**The ionisation energy of films that contain bismuth compared with a target value**

A crystal with an ionisation energy of 6.85 eV, to within 0.10 eV, is to be found among 12 films that contain bismuth. Each candidate is calculated in turn with PBE in VASP 6.6.1.

For each candidate, the mean nearest-neighbour distance had already been calculated. These values are collected in the table below.

| candidate | crystal structure | film | mean nearest-neighbour distance (Å) |
|---|---|---|---|
| TaBiO4(110) | I4_1/amd | 5.3 Å | 1.9266 |
| BiSb3Te4S2(010) | Cm | 8.3 Å | 2.6720 |
| Rb3Bi(0001) | P6_3/mmc | 11.6 Å | 3.8395 |
| Mg3Bi2(11-20) | P-3m1 | 4.7 Å | 2.9156 |
| Ge2BiSbTe5(010) | Cm | 12.3 Å | 2.8302 |
| Bi2SeO2(101) | I4/mmm | 3.7 Å | 2.2993 |
| SrMg2Bi2(11-20) | P-3m1 | 9.7 Å | 3.0139 |
| AgBiO2(110) | Pmc2_1 | 3.5 Å | 2.1131 |
| TlBiS2(11-20) | R-3m | 8.3 Å | 2.7215 |
| BiSbO4(010) | Cmmm | 3.7 Å | 2.1074 |
| LiBiO3(11-20) | R-3c | 5.5 Å | 2.0007 |
| BiSI(010) | Pnma | 4.2 Å | 2.7658 |

For films that contain bismuth, earlier results indicate that the ionisation energy mostly falls as the mean nearest-neighbour distance rises. Candidates were therefore chosen on this basis.

For the first candidate, SrMg2Bi2(11-20), a value of 4.07 eV is found.

With the result too low, LiBiO3(11-20) is taken next, as its mean nearest-neighbour distance of 2.0007 Å is smaller. It gives 6.97 eV.

A straight line through the last two results puts the target at a mean nearest-neighbour distance of about 2.0426 Å. Of the remaining candidates, BiSbO4(010) comes closest with 2.1074 Å, and it gives 6.17 eV.

For the mean nearest-neighbour distance, the data obtained so far and the rule guiding the search place the wanted crystal between 2.0007 Å and 2.1074 Å. No untried candidate is found in this range, and the search is therefore closed without a match. Across three runs, the result nearest to 6.85 eV was recorded for LiBiO3(11-20), at 6.97 eV.